Task: find the strain along [110] under uniaxial stress at which the volume per atom of B2AsN (P-4m2) reaches 9.707 Å³ within 0.020 Å³, using r2SCAN calculations in VASP 6.6.1. Only the settings -3, -1.5, 0, +1.5 and +3 % are available for runs.

At +1.5 %: 9.663 Å³.

Stretching a crystal usually gives it more volume. With the value too low, the search moves to +3 %, which gives 9.757 Å³. Neither +1.5 % nor +3 %, adjacent settings whose results straddle 9.707 Å³, is within the tolerance. The nearer result is that of +1.5 %, 9.663 Å³, and interpolating between the two gives roughly +2.2 %.